We ask at which thickness of a film with (110) faces the electron affinity of ZnO (zinc blende) reaches 4.70 eV, within 0.03 eV. We answer this with PBEsol calculations in GPAW. Calculations are available only at 4.8, 6.5, 8.1 and 9.7 Å.

Our first run uses 4.8 Å and returns 4.40 eV. Starting from the end of the range gives a value that falls short of the target. All remaining settings lie on one side. The next choice is 6.5 Å, giving 4.69 eV. The search is complete after two runs, as this result lies within the tolerance.